The task: find, among 9 crystals of four elements, one with an effective electron mass of 0.38 mₑ, to within 0.02 mₑ. Each candidate is calculated separately with PBEsol in VASP.

From earlier calculations, the minimum direct gap of each candidate is known:

| candidate | structure | minimum direct gap (eV) |
|---|---|---|
| NaCdHBr2 | Pmmm | 2.4 |
| LaIn2SbO6 | R32 | 1.4 |
| BaHfSb2O8 | P-3m1 | 2.4 |
| LaScHf2O7 | C2 | 4.3 |
| K3TaNb2O9 | Cmmm | 2.0 |
| AlGa6As5P2 | R3m | 0.8 |
| Cs2BrClO6 | Cm | 4.0 |
| CsKHCl | P4mm | 3.2 |
| NaZnBO3 | C2/c | 3.0 |

Earlier results for crystals of four elements give a useful rule. A larger minimum direct gap mostly comes with a larger effective electron mass. So the minimum direct gap guides the choice.

For BaHfSb2O8, the first candidate, the effective electron mass is 0.42 mₑ.

Too high. We move to a smaller minimum direct gap and pick K3TaNb2O9, whose minimum direct gap is 2.0 eV. This gives 0.39 mₑ.

So this is the crystal we were looking for.